The search concerns W2Mo2Se5S3 (P3m1) and asks which pressure brings its density to 8.383 g/cm³, within 0.040 g/cm³. The answer is obtained from PET-OMAD-S+D3(BJ) calculations in UPET 0.3.1. Calculations are available only at 0, 2, 4, 6 and 8 GPa.

Initially, a run is made at 4 GPa. It returns 8.544 g/cm³. So far the result is too high. It is known that pressure raises the density. The search therefore moves to 2 GPa, and the result there is 8.366 g/cm³.

With this result inside the tolerance, the search is complete after two runs. By interpolation between the runs, the exact target of 8.383 g/cm³ would correspond to about 2.19 GPa.